One candidate at a time, r2SCAN runs in the unnamed plane-wave code look for a crystal among 10 crystals that contain titanium with a mean nearest-neighbour distance of 2.05 Å, within 0.03 Å. Known mean atomic mass of the candidates:

| candidate | structure | mean atomic mass (u) |
|---|---|---|
| TiVC2 | P-6m2 | 31 |
| Ti3GeC2 | P6_3/mmc | 40 |
| SrCaTi2O6 | Cmmm | 32 |
| Mg2TiSnO6 | R3 | 31 |
| CaTiO3 | R-3 | 27 |
| Ti2Al2Cu2PtRh | P-4m2 | 72 |
| Hf2TiNbO8 | C2/m | 52 |
| Ti2NbVGe8 | C222 | 68 |
| TiCuAgRu | P4mm | 80 |
| Ce3TiO8 | C2/m | 50 |

For crystals that contain titanium, earlier results suggest that the mean nearest-neighbour distance is mostly larger where the mean atomic mass is higher, so the choice follows the mean atomic mass.

Starting with CaTiO3, the calculated mean nearest-neighbour distance is 1.96 Å. The result is too low. Next comes SrCaTi2O6, whose mean atomic mass is higher (32 u). It gives 2.07 Å. With this result the search has found its crystal, after two runs.